## Setting the change in volume per atom of NbGe2B (R3m) by pressure

For NbGe2B (R3m), the pressure is sought that brings the change in volume per atom to -3.094 %, within 0.300 %, using SevenNet-0 calculations in SevenNet. Calculations are available only at 5, 10, 15 and 20 GPa.

Starting at 20 GPa, the value is -8.572 %.
The opening run, at an extreme setting, gave too low a value. That leaves settings on a single side. Next is 10 GPa, with a result of -5.008 %.
By a linear estimate the target lies at about 4.6 GPa. The run at 5 GPa, the nearest setting, gives -2.894 %.
This matches the target within the tolerance. The search ends here, after three runs.